We searched for the biaxial strain in the (11-20) plane that brought the band gap of AlGaIn2N4 (P3m1) to 0.48 eV, to within 0.01 eV, using PBE calculations in SIESTA. Only a fixed set of settings was available for the simulations: 0, +0.5, +1 and +1.5 %.

A first calculation at +1.5 % yielded 0.41 eV.

Since the first run, at one end of the settings, had landed too low, the remaining candidates all lay on one side of it. The calculation at +1 % followed and returned 0.48 eV.

That was close enough to 0.48 eV, and the search ended after two runs.